Runs with PET-OMat-S in UPET were used to locate the biaxial strain in the (0001) plane at which the in-plane stress of Si3GeSn4 (R3m) equals -0.440 GPa to within 0.060 GPa. Calculations can only be done at -1, -0.5, +0.5 and +1 %.

The first run, at +0.5 %, gives 0.332 GPa. So far the value is too high. The next setting follows from the fact that more stretching needs more tensile stress, which points to -1 %. Its result is -0.638 GPa. From the last two runs, a linear estimate lands at about -0.69 %. At -0.5 %, the closest setting available, the result is -0.331 GPa. Neither -1 % nor -0.5 % gets within the tolerance of the target value -0.440 GPa, although the target lies between their results and no setting lies between them. -0.5 % is nearer, at -0.331 GPa. Linear interpolation between the two gives about -0.68 %.